## Ga5In2P7 (R3m): adjusting the biaxial strain in the (0001) plane to obtain a set density

The aim of this part was to find the biaxial strain in the (0001) plane at which the density of Ga5In2P7 (R3m) reached 4.261 g/cm³, within 0.010 g/cm³. To answer this, calculations were run with PBE in VASP. Calculations could be done only for the settings -1.5, -0.75, 0, +0.75 and +1.5 %, and no values between or beyond these were available.

The search began at 0 %, with a result of 4.208 g/cm³. At this point the value was too low. From physics, stretching a crystal usually lowers its density. Following this, -1.5 % was run next and gave 4.308 g/cm³.

A linear estimate based on the last two runs gave about -0.80 %. The run at the nearest available setting, -0.75 %, gave 4.257 g/cm³. This result was close enough to the target of 4.261 g/cm³, and the search was stopped after three runs.

All the runs described above are listed in the table below, in the order in which they were carried out.

| strain (%) | density (g/cm³) |
|---|---|
| 0 | 4.208 |
| -1.5 | 4.308 |
| -0.75 | 4.257 |